The aim of this search is to find which of 11 crystals that contain gallium has an estimated Vickers hardness of 5.74 GPa, within 0.20 GPa. The estimated Vickers hardness is calculated with PBE in Quantum ESPRESSO for one candidate at a time.

The mean nearest-neighbour distance of each candidate, known from earlier calculations, is listed in the table below.

```json
[
  {"candidate": "AlGaInP3", "structure": "P3m1", "mean nearest-neighbour distance (Å)": 2.41},
  {"candidate": "GaInP2", "structure": "P3m1", "mean nearest-neighbour distance (Å)": 2.44},
  {"candidate": "AlGaInP3", "structure": "Cm", "mean nearest-neighbour distance (Å)": 2.41},
  {"candidate": "Ga2PN", "structure": "P-4m2", "mean nearest-neighbour distance (Å)": 2.13},
  {"candidate": "GaAlSb2", "structure": "P-4m2", "mean nearest-neighbour distance (Å)": 2.69},
  {"candidate": "AlGa2As2P", "structure": "Imm2", "mean nearest-neighbour distance (Å)": 2.42},
  {"candidate": "Ga3BP4", "structure": "P-43m", "mean nearest-neighbour distance (Å)": 2.18},
  {"candidate": "GaInP2", "structure": "P-4m2", "mean nearest-neighbour distance (Å)": 2.45},
  {"candidate": "AlGa2P3", "structure": "P3m1", "mean nearest-neighbour distance (Å)": 2.38},
  {"candidate": "AlGaIn2As4", "structure": "Pmm2", "mean nearest-neighbour distance (Å)": 2.54},
  {"candidate": "Al2GaInP4", "structure": "P-4m2", "mean nearest-neighbour distance (Å)": 2.41}
]
```

Among crystals that contain gallium, earlier results show that those with a larger mean nearest-neighbour distance mostly have a lower estimated Vickers hardness. This trend guided the choice of candidates.

For AlGa2P3, the first candidate, the estimated Vickers hardness is 7.49 GPa.

As this is above the target, the next candidate is AlGaIn2As4, whose mean nearest-neighbour distance of 2.54 Å is larger. Its calculation yields 4.63 GPa.

A straight line through the last two results puts the target at a mean nearest-neighbour distance of about 2.48 Å. Of the remaining candidates, GaInP2 (P-4m2) comes nearest, with 2.45 Å, and it gives 5.85 GPa.

This value meets the target within the tolerance, so this crystal is the one being looked for.